Choice of the share of Nb replaced by Ta for a prescribed bulk modulus of NbN (I4_1md)

Calculations with SevenNet-0 (SevenNet) are used to find the share of Nb replaced by Ta that brings the bulk modulus of NbN (I4_1md) to 331 GPa, within 1 GPa. Calculations are available only at the following settings: 0, 25, 50, 75 and 100 %.

The search starts at 100 %, giving 336 GPa. An extreme setting was tried first. Its result was too high, which leaves only the settings on one side of it. Of these, 75 % is run next and gives 331 GPa. This agrees with the target within the tolerance. The search ends after two runs.